Control of minimum direct gap in CO2 (rutile) by pressure

The task is to find the pressure at which CO2 (rutile) has a minimum direct gap of 7.071 eV, to within 0.020 eV. Calculations with rVV10, run in the unnamed code, are used for this. The setting can take only the values 0, 1, 2 and 4 GPa, and each run uses one of these.

At 0 GPa, the starting point, the result is 6.696 eV.

An extreme setting was used first, and the value it produced is below the target. Because no setting lies further out, the search proceeds inward to 1 GPa, which gives 6.838 eV.

The last two results, joined by a straight line, meet the target at about 2.6 GPa. At 2 GPa, the available setting closest to this, the result is 6.952 eV.

A straight line through the last two points puts the target near 3.0 GPa. We run at 4 GPa, the nearest available setting, and obtain 7.061 eV.

This is within the tolerance, so the search ends.